**Selection of a crystal with a target density of states near the Fermi level from crystals that contain iron**

This section describes a search among 11 crystals that contain iron for a density of states near the Fermi level of 0.59 states/eV per atom, with a tolerance of 0.03 states/eV per atom. Calculations are performed with PBEsol in GPAW, one candidate at a time. The following table gives the known mean atomic mass of every candidate.

| candidate | structure | mean atomic mass (u) |
|---|---|---|
| Mn2Fe5Pt | Amm2 | 73 |
| FePt2 | I4/mmm | 149 |
| FeCo2Sn3 | Cmmm | 88 |
| CrFeI4 | Cmmm | 103 |
| ScFe2RuO6 | R3 | 35 |
| Sc2AlFeO6 | C2/m | 27 |
| Fe2Co3Pd3 | Fmmm | 76 |
| Fe2NiCu2 | Immm | 59 |
| CaFe2AsP | I4mm | 52 |
| FeCuCl4 | Cmmm | 44 |
| FeCo3B4 | Cm | 34 |

Candidates are selected using a trend found in earlier results for crystals that contain iron: those with a higher mean atomic mass mostly have a higher density of states near the Fermi level.

1. For Mn2Fe5Pt, the first candidate, the calculated density of states near the Fermi level is 1.30 states/eV per atom.
2. A lower mean atomic mass is sought in the next candidate because the last result lies above the target. This leads to Sc2AlFeO6, with 27 u, which gives 0.27 states/eV per atom.
3. From the last two results, a linear estimate points to a mean atomic mass of roughly 41 u. Among those left, FeCuCl4 is closest with 44 u. It returns 0.69 states/eV per atom.
4. Drawing a straight line through the last two points, the target should sit near a mean atomic mass of 40 u. ScFe2RuO6 is nearest among those left, with 35 u, and comes out at 0.39 states/eV per atom.

The search was concluded without a match after four runs. Based on the results obtained and the rule used to guide the search, the sought crystal is expected to have a mean atomic mass between 35 u and 44 u, but none of the untried candidates falls within this range. The closest result was obtained for FeCuCl4, with 0.69 states/eV per atom.